Problem: for Ru (hcp), which biaxial strain in the (10-10) plane brings the in-plane stress to 9.766 GPa within 2.000 GPa? Each trial is a PBE calculation in VASP. The available settings are limited to -3, -1.5, +1.5 and +3 %.

The first run, at -1.5 %, gives -10.494 GPa. The value is too low. We know that more stretching needs more tensile stress, so +1.5 % is the setting to try, and it yields 9.210 GPa. The result meets the target 9.766 GPa within the tolerance, so no further run is needed.